Search for the biaxial strain in the (001) plane that gives AlIn3Sb3N (Pmm2) a target volume per atom

Target: a volume per atom of 28.669 Å³ for AlIn3Sb3N (Pmm2), within 0.020 Å³, reached by adjusting the biaxial strain in the (001) plane. Each run is a PBE calculation in Quantum ESPRESSO 7.5. Runs can be performed at the following settings only: -1, -0.5, 0, +0.5 and +1 %.

At 0 %, the first result is 28.772 Å³.
So far the result is too high. It is known that stretching a crystal usually gives it more volume. The next setting was therefore -1 %, which gave 28.555 Å³.
A straight line through the two latest results meets the target at about -0.47 %. The setting -0.5 % is taken as nearest and gives 28.663 Å³.
The target of 28.669 Å³ is met within the tolerance. The search is complete after three runs.

All runs described above are listed below in the order in which they were made.

```
strain (%)  volume per atom (Å³)
0                         28.772
-1                        28.555
-0.5                      28.663
```